Target for this search: an effective electron mass of 0.322 mₑ, within 0.020 mₑ, among 12 crystals that contain indium. The candidates are calculated one by one with LAK in VASP. The crystal structures were relaxed beforehand with r2SCAN.

The candidates and their band gap, as obtained in earlier calculations, are as follows.

```
candidate,band gap (eV)
Sc3AlInN5 (R3m),1.50
AlGa3InSb5 (R3m),0.45
Mg3ScAl3In2O12 (Cm),4.02
Nb2GaInO8 (P2),3.78
AlGaIn3P5 (Imm2),2.06
GaInN2 (Pmn2_1),1.01
AlIn2AsN4 (I-4),0.64
Ga5InSb5As (Cm),0.40
MgAlInO4 (R3m),3.58
Ga3In3Sb5As (Cm),0.34
AlIn2BN4 (I-4),2.09
In4BP5 (Cm),0.84
```

Previous results for crystals that contain indium point to a common tendency, namely that a larger band gap mostly accompanies a larger effective electron mass. This informs the choice.

For GaInN2, the first candidate, the calculation gave 0.112 mₑ. As the value is too low, the search moved to a larger band gap, choosing AlGaIn3P5 (2.06 eV). The calculation gave 0.187 mₑ. The straight line through the two latest results met the target at a band gap of about 3.95 eV, and Mg3ScAl3In2O12, at 4.02 eV, was the nearest candidate left. It gave 0.382 mₑ. A linear estimate from the last two results placed the target at a band gap of about 3.42 eV. The nearest candidate left was MgAlInO4 (3.58 eV), which gave 0.336 mₑ. This identifies the crystal in question, and no further candidates were examined.